## Searching crystals of space group R-3m for a chosen mean nearest-neighbour distance

Among 13 crystals of space group R-3m, one was sought with a mean nearest-neighbour distance of 2.9673 Å, within 0.0400 Å. The optB86b-vdW calculations, run in VASP 6.6.1, took one candidate at a time. Each candidate's mean atomic mass was already available and is listed below.

| candidate | mean atomic mass (u) |
|---|---|
| LuZrN2 | 73.55 |
| ZrVC2 | 41.55 |
| Nb2GaC | 66.89 |
| Pb2SeS | 131.36 |
| ZrTaC2 | 74.05 |
| ZrNbC2 | 52.04 |
| Bi | 208.98 |
| LaZrN2 | 64.54 |
| Sb | 121.76 |
| Bi3SbTe6 | 151.43 |
| InSb | 118.29 |
| CdCN2 | 38.11 |
| V2GaC | 45.90 |

Earlier results for crystals of space group R-3m showed that those with a higher mean atomic mass mostly had a larger mean nearest-neighbour distance, and this guided the choice.

The first candidate was Bi3SbTe6, with a mean nearest-neighbour distance of 3.0909 Å.

That was too high, so the next candidate had a lower mean atomic mass: Pb2SeS, with 131.36 u. It gave 3.0047 Å.

This crystal met the target, and the search ended there.